## Locating the biaxial strain in the (100) plane at which Sr2SnO4 (I4/mmm) attains a prescribed in-plane stress

Calculations with SevenNet-0 in SevenNet are used to determine the biaxial strain in the (100) plane at which Sr2SnO4 (I4/mmm) attains an in-plane stress of 2.66 GPa, to within 0.60 GPa. At our disposal are runs at the settings -2.4, -1.2, +1.2 and +2.4 % and at no others, and it is within this set that the answer has to be found.

At -1.2 %, the starting point, the result is -3.12 GPa.

It is known that more stretching needs more tensile stress. With the current value too low, this fixes the side on which the search must continue, and the run with +1.2 % returned 2.92 GPa. With this value inside the tolerance, the search comes to an end.